Steering ZrPI (single layer) towards a target maximum zone-centre phonon frequency without LO shift through the biaxial strain in its plane

We set out to find which biaxial strain in its plane gives ZrPI (single layer) a maximum zone-centre phonon frequency without LO shift of 322.7 cm⁻¹, within 1.0 cm⁻¹, by calculating with LDA in CP2K. The calculations can only be run at a fixed set of settings, however: 0, +1, +2 and +3 %.

The first run, at +3 %, gives 304.6 cm⁻¹. The search began at an extreme setting, and the result came out too low. That leaves settings on one side only. Trying +1 % next gives 322.5 cm⁻¹. That is within the tolerance, so the search stops here.